## Choice of biaxial strain in the (0001) plane for a set mean nearest-neighbour distance of HgCdSe2 (R3m)

Which biaxial strain in the (0001) plane gives HgCdSe2 (R3m) a mean nearest-neighbour distance of 2.623 Å? The tolerance is 0.001 Å. Runs with PET-OMAD-S in UPET settle this. The permitted settings are -3, -2, -1 and 0 %. Runs at other settings are not possible.

The first run, at −1 %, gives 2.632 Å. The result up to now is too high. The relevant fact is that stretching a crystal usually moves its atoms apart. This points toward −3 %. At −3 % the value is 2.616 Å.

By a linear estimate, the target lies near −2.1 %. The next run uses −2 %, which is nearest. It gives 2.624 Å. This is close enough to the target. No further runs are needed.